Finding the share of Sn replaced by Zr that gives SnO2 (rutile) its desired lattice parameter c

The aim here is to find the share of Sn replaced by Zr at which SnO2 (rutile) attains a lattice parameter c of 3.1995 Å, to within 0.0030 Å. The answer comes from calculations with HSE06, run in VASP. Calculations are available only at the following settings: 0, 25, 50, 75 and 100 %.

An initial run is made at 100 %, and it gives 3.2490 Å. With the extreme setting of the first run giving too high a result, every remaining candidate lay on a single side of it. Of these, 75 % was tried next, and the calculation returned 3.2376 Å. Since the value is approaching the target but has not reached it, the following run is at 25 %. It returns 3.2100 Å. On a linear estimate from the last two runs, the target lies near 6 %. The nearest setting on offer is 0 %, with a result of 3.1928 Å. Between the neighbouring settings 0 % and 25 %, the results straddle 3.1995 Å, and neither is close enough to count as a success. Of the two, 0 % comes nearer, giving 3.1928 Å. A linear estimate places the target at roughly 10 %.